**Adjustment of thickness of a film with (10-10) faces to reach a specified minimum direct gap for ZnO (wurtzite)**

A target minimum direct gap of 1.30 eV for ZnO (wurtzite), within 0.02 eV, is approached by varying the thickness of a film with (10-10) faces, with each run computed using r2SCAN in the unnamed code. The search was confined to the discrete settings 5.7, 8.5, 11.4 and 14.2 Å.

The first run, at 5.7 Å, gives 1.68 eV. The value from the first run at an extreme setting was found to be too high, which left settings on one side only. 11.4 Å was taken next and gave 1.29 eV. The result falls within the tolerance, and the search was terminated at this point.